## Minimum direct gap of Sn2Pb2SeS3 (R3m) as a function of shear strain between [0001] and [1-100]

We look for the shear strain between [0001] and [1-100] that brings the minimum direct gap of Sn2Pb2SeS3 (R3m) to 0.41 eV. A deviation of 0.02 eV is allowed. The method is r2SCAN, in VASP 6.6.1. All structures had been relaxed with PBE first. That is a different method from the one used here. The choice of setting is limited to 0, +1.8, +3.6 and +5.4 %.

First run: +5.4 %. Result: 0.64 eV. The first value was too high, and it came from an end setting. Only one direction is open. The next run uses +3.6 % and gives 0.52 eV. A straight line through the last two runs reaches the target at about +1.9 %. The nearest available setting is +1.8 %. It gives 0.40 eV. This is within the tolerance. The search ends.